### On the pressure required for a given minimum direct gap of AlB3PN3 (Imm2)

For AlB3PN3 (Imm2), the pressure is sought at which the minimum direct gap comes to 2.425 eV, within 0.010 eV. Each run is a calculation with r2SCAN in GPAW. The crystal structures had been relaxed beforehand with rev-vdW-DF2. The set of settings at which calculations were possible is limited to 0, 1.5, 3, 4.5 and 6 GPa.

Calculated at 0 GPa, the value is 2.547 eV. A value that is too high at an extreme setting leaves only one direction open. Accordingly, 1.5 GPa was examined next, and it gave 2.478 eV. A linear estimate from the last two runs places the target near 2.7 GPa. The closest setting that can be used is 3 GPa, and there the value is 2.426 eV. This lies within the tolerance around the target of 2.425 eV, and the search ends after three runs.